At which share of N replaced by C does the distance to the site's neighbours of Sc3AlN4 (Cmmm) come to 2.2041 Å, within 0.0020 Å? We settle this by calculations with PET-OMAD-S in UPET 0.3.1. Calculations are available only at the following settings: 0, 6.25, 12.5 and 25 %.

We begin at 0 % and obtain 2.1895 Å. The opening run was placed at the edge of the range of settings. Its result fell short of the target, which leaves only the settings on one side to explore. Moving to 6.25 % gives 2.1903 Å. Since the last step helped but fell short, we take a further step to 12.5 %, which gives 2.2037 Å. The result lies within the tolerance of the target value, so no further runs are needed.